Which of these 13 crystals of 5 elements reaches a band gap of 2.40 eV within 0.10 eV? Running them in turn with HSE06 in the unnamed plane-wave code. Known mean atomic mass for each candidate:

\begin{tabular}{lr}
\hline
candidate & mean atomic mass (u) \\
\hline
Zr3Mn3Ir3Si2Ge (Imm2) & 95 \\
Co2Cu2AgAuSn2 (Pmmm) & 98 \\
ZrHfTiAlN (Amm2) & 72 \\
Ba2Na4SrCaBi4 (C2/m) & 111 \\
Cu2HgSiSe3S (Cm) & 78 \\
BaCaAlRuO6 (F-43m) & 40 \\
AlInCu2SeS3 (P1) & 56 \\
CuAg2C3S3N3 (Cm) & 38 \\
BaCaRuBO6 (F-43m) & 39 \\
GaAg2BSeS3 (P1) & 59 \\
CaMgGaAgSe4 (I-4) & 70 \\
Cu2AgC3S3N3 (Cm) & 34 \\
Al6Ag2AsP3Te4 (Fmm2) & 66 \\
\hline
\end{tabular}

Earlier results on crystals of 5 elements: as the mean atomic mass rises, the band gap mostly falls. A higher mean atomic mass usually means a smaller band gap. This guides which candidate to try.

Started with Ba2Na4SrCaBi4. Got 0.51 eV. This is below the target, so a crystal with a lower mean atomic mass is next: CaMgGaAgSe4, with 70 u. It gives 2.41 eV. CaMgGaAgSe4 meets the target with 2.41 eV. Done after two runs.